Using Quantum ESPRESSO with PBE, I searched for the strain along [100] under uniaxial stress at which the volume per atom of ScTaO4 (Cmc2_1) comes to 13.025 Å³, within 0.007 Å³. The runs are limited to the following settings: -1.2, 0, +1.2 and +2.4 %.

Run 1 at 0 % comes out at 13.060 Å³. The value so far is too high. Since stretching a crystal usually gives it more volume, the next run goes to -1.2 %, which gives 13.021 Å³. Close enough to the target of 13.025 Å³. Done after two runs. Interpolated, the setting for exactly 13.025 Å³ is about -1.08 %.